Finding the biaxial strain in the (001) plane that gives MgTiO3 (C2/m) a target mean nearest-neighbour distance

Here we search for the biaxial strain in the (001) plane that brings the mean nearest-neighbour distance of MgTiO3 (C2/m) to 1.918 Å within 0.001 Å, using MACE-MPA-0+D3(BJ) in MACE. We can only run the calculation at the following settings: 0, +1.5, +3 and +4.5 %.

The first run, at 0 %, gives 1.905 Å.

The value so far is too low. Since stretching a crystal usually moves its atoms apart, the next run uses +1.5 %, which gives 1.910 Å.

From the last two runs, a straight line suggests +3.9 %. We take the nearest available setting, +4.5 %, and obtain 1.919 Å.

Since this lies within the tolerance, we stop here.